Question: what strain along [001] under uniaxial stress gives Si11Sn (Cm) a mean nearest-neighbour distance of 2.3631 Å, within 0.0009 Å? The runs below use PBE as implemented in VASP 6.6.1. I can run calculations only at the following settings: -2.25, -1.5, -0.75 and 0 %.

Starting at 0 %, I get 2.3805 Å. So far the result is too high. Because stretching a crystal usually moves its atoms apart, the next run used -0.75 %. It gives 2.3747 Å. Fitting a straight line to the last two runs, I expect the target near -2.25 %. The run at -2.25 %, the nearest option, gives 2.3633 Å. This result lies within the tolerance of the target, and I stop after three runs.